The target here is a mean nearest-neighbour distance of 2.113 Å for CuBSe2 (I-42d), accepted within 0.003 Å. Runs at different values of the pressure are calculated with PET-OMAD-S in UPET until one meets it. The set of settings for which runs can be carried out is fixed to 0, 3, 6 and 12 GPa.

At 0 GPa, the first calculation gives 2.149 Å.

Because pressure usually brings the atoms closer together, and the value so far is too high, the workflow moves to 3 GPa. This run gives 2.129 Å.

From the last two runs, a linear estimate puts the target at about 5.4 GPa. The run is made at 6 GPa, the nearest available setting, and gives 2.111 Å.

This value matches 2.113 Å within the tolerance, which ends the search.